Screening crystals of space group P4/mmm by density

Our target is a density of 5.58 g/cm³, within 0.30 g/cm³, among 10 crystals of space group P4/mmm. The density is calculated one crystal at a time with PET-OMAD-S in UPET. Each candidate's mean atomic mass is known in advance, and the table lists it.

| candidate | mean atomic mass (u) |
|---|---|
| ZrInN2 | 59 |
| WSO6 | 39 |
| TiSF2 | 29 |
| KNaH2 | 16 |
| LaTiTeO2 | 69 |
| In2AsN | 80 |
| Hf2SnPbO6 | 78 |
| ZrHfCN | 74 |
| CdPbTe2 | 144 |
| SrAl2SnO6 | 36 |

Earlier results for crystals of space group P4/mmm show that those with a higher mean atomic mass mostly have a higher density. We use this to guide the choice. Our first calculation, for ZrHfCN, gives 10.22 g/cm³. Above the target, so we choose KNaH2, whose mean atomic mass of 16 u is lower, and obtain 1.46 g/cm³. By a linear estimate, the target should sit at a mean atomic mass near 43 u. So we try WSO6, whose mean atomic mass of 39 u is closest, and obtain 5.43 g/cm³. That matches 5.58 g/cm³ within the tolerance, so this crystal is our answer.